For Ti4CrMoN6 (C2/m), I want to know at which strain along [100] under uniaxial stress the mean nearest-neighbour distance equals 2.079 Å to within 0.001 Å. I run the unnamed code with PBEsol at a series of settings to find out. I have set up calculations at 0, +1.2, +2.4 and +3.6 % only. Settings between these values are not possible.

My first calculation was at 0 %. The result is 2.069 Å. The value so far was too low. Since stretching a crystal usually moves its atoms apart, I moved to +1.2 %, on the side this points to, and obtained 2.072 Å. A straight line through the last two runs reaches the target at about +4.0 %. The nearest available setting is +3.6 %, which gives 2.079 Å. Since this is within the tolerance, no further runs were needed.